This search looks for a maximum atomic spin moment of 1.81 μB, within 0.20 μB, among 12 crystals of space group P6_3mc, calculating one candidate at a time with PBE+U in VASP.

The table lists the volume per atom for each candidate, taken from earlier calculations.

| candidate | volume per atom (Å³) |
|---|---|
| Sr3FeRe2O9 | 13.10 |
| Ni4OF6 | 10.69 |
| Cs3K3FeO4 | 29.29 |
| CsCrTe2O6 | 19.06 |
| NiHg3O4 | 16.53 |
| BaLaFe4O7 | 15.80 |
| ScCr3CuO8 | 11.09 |
| Na2Cr3SnO8 | 11.71 |
| Na3Gd3GaAs4 | 24.90 |
| GdAl3BC2 | 13.54 |
| Gd4Se3NCl3 | 23.85 |
| RbCrS2O6 | 16.16 |

The choice draws on earlier results for crystals of space group P6_3mc: there, a larger volume per atom usually comes with a larger maximum atomic spin moment.

The search starts with Cs3K3FeO4, which gives 4.14 μB. Too high, so the search moves to a smaller volume per atom and takes Gd4Se3NCl3 (23.85 Å³), which yields 6.87 μB. Contrary to the rule, the result for Gd4Se3NCl3 is further from the target. Other factors besides the volume per atom play a part, and the search proceeds. A smaller volume per atom should lower the result, so Ni4OF6 (10.69 Å³) follows and gives 1.85 μB. After three runs, Ni4OF6 gives 1.85 μB, meeting the target.